Of 10 crystals of two elements, one is sought whose band gap comes to 4.3 eV, within 0.2 eV. Each candidate is calculated in turn with revTPSS in VASP 6.6.1. The geometries used here had been relaxed with r2SCAN+D3(BJ).

The table lists the known mean atomic mass of every candidate.

| candidate | structure | mean atomic mass (u) |
|---|---|---|
| As2Se3 | C2/m | 77.35 |
| Sb2O3 | Fd-3m | 58.30 |
| GeBr4 | P2_1/c | 78.45 |
| P2O3 | Fd-3m | 21.99 |
| AuBr | P4_2/ncm | 138.44 |
| HgF | I4/mmm | 109.79 |
| Bi2O3 | Fd-3m | 93.19 |
| AuF | I4/mmm | 107.98 |
| HfCl3 | P6_3/mcm | 71.21 |
| As2O3 | Fd-3m | 39.57 |

Among crystals of two elements, a higher mean atomic mass has mostly gone with a smaller band gap in earlier results, and the search uses this as a guide.

Starting with Bi2O3, the result is 2.6 eV. This is too low, so the next candidate has a lower mean atomic mass: Sb2O3, at 58.30 u. It gives 3.1 eV. Too low, so the search moves to a lower mean atomic mass. The choice is As2O3, with 39.57 u, which gives 4.3 eV. The result lies within the tolerance, so this crystal is the one sought. The search took three runs.